Which of 17 crystals that contain aluminium has a band gap of 2.694 eV, to within 0.100 eV? The band gap is calculated with revTPSS in VASP, one candidate at a time. Crystal structures were relaxed with PBEsol before these calculations.

Each candidate's mean atomic mass is known beforehand. The values are as follows.

```
candidate           mean atomic mass (u)
Al5SbAs4 (R3m)                        56
AlInO3 (R3c)                          38
AlGa2P3 (Cc)                          43
CaHfAl2O6 (Imm2)                      37
ZnAlPb (P4mm)                        100
InAlSb2 (F-43m)                       96
TiAl3WSn (Fdd2)                       72
Ba2TaAlO6 (P4/mmm)                    58
MnAl2Mo3 (P4mm)                       66
Al2GaAs3 (P3m1)                       58
YSc3AlInN6 (Pmm2)                     37
Al3Sb2AsP4 (R3m)                      52
Al3Co (R-3m)                          35
GaAlN2 (P3m1)                         31
AlRuBi2O6 (P4/mmm)                    64
Al2Ir (P4/mmm)                        82
SrZrAl2O6 (R32)                       33
```

For crystals that contain aluminium, earlier results link a higher mean atomic mass with a smaller band gap in most cases. That trend steers the choice of candidate.

The first candidate is InAlSb2, with a band gap of 0.725 eV.

That is too low, so next comes a crystal with a lower mean atomic mass: MnAl2Mo3, at 66 u. It gives 0.000 eV.

For MnAl2Mo3, the result moved away from the target rather than towards it. Mean atomic mass is therefore not the whole story. The search continues. Since the value is too low, GaAlN2 is chosen for its lower mean atomic mass of 31 u. Its result is 2.639 eV.

This crystal is the one sought. The search is complete after three runs.